To find which of 13 crystals of the NiAs type has a lattice parameter a of 3.8116 Å within 0.0400 Å, candidates are calculated one at a time with LDA in Quantum ESPRESSO.

For each candidate, the mean atomic mass is already known:

```
candidate  mean atomic mass (u)
MgS                        28.2
CdSe                       95.7
HgTe                      164.1
TiAs                       61.4
HfN                        96.2
GaSi                       48.9
AlRh                       64.9
CdAu                      154.7
AuSn                      157.8
PtSn                      156.9
MnAs                       64.9
MoP                        63.5
LiAu                      102.0
```

Among crystals of the NiAs type, a higher mean atomic mass has mostly gone with a larger lattice parameter a in earlier results, and the search uses this as a guide. The calculation for AuSn, the first candidate, gives 4.2911 Å. Too high, so LiAu is tried next, with a lower mean atomic mass of 102.0 u. Its result is 3.8372 Å. Since the value is within the tolerance, this crystal is the answer, and no further crystals need to be checked.